The aim is to find, among 13 crystals that contain magnesium, a crystal whose minimum direct gap is 2.66 eV within 0.10 eV. We use r2SCAN in VASP and calculate one candidate at a time. All calculations start from structures relaxed with PBE.

For guidance, the table below gives the known mean atomic mass of each candidate.

| candidate | structure | mean atomic mass (u) |
|---|---|---|
| MgZn4O5 | R3m | 37 |
| MgCu2O4 | I4_1/a | 31 |
| Mg2GeSnN4 | Pc | 37 |
| MgZn3O4 | P3m1 | 36 |
| Mg2Pb | antifluorite | 85 |
| MgZn4O5 | I-4m2 | 37 |
| Mg3Zn2O5 | I4/mmm | 28 |
| Mg4HfSiO8 | C2/m | 31 |
| Mg2SeS | P-4m2 | 40 |
| MgCdPb2O6 | R3 | 65 |
| Mg3TeSeS | Imm2 | 52 |
| Mg4NbInO8 | I-4 | 31 |
| Mg4ZnS5 | C2/m | 32 |

In earlier results for crystals that contain magnesium, a higher mean atomic mass usually came with a smaller minimum direct gap. The search makes use of this.

Our first choice is MgZn3O4, with a result of 1.54 eV. The result is below the target. Next is Mg3Zn2O5, with a lower mean atomic mass of 28 u, which gives 3.54 eV. A straight line through the last two points reaches the target at a mean atomic mass near 32 u. The best match left is Mg4ZnS5, with a mean atomic mass of 32 u, which gives 2.69 eV. This crystal is the one we were looking for.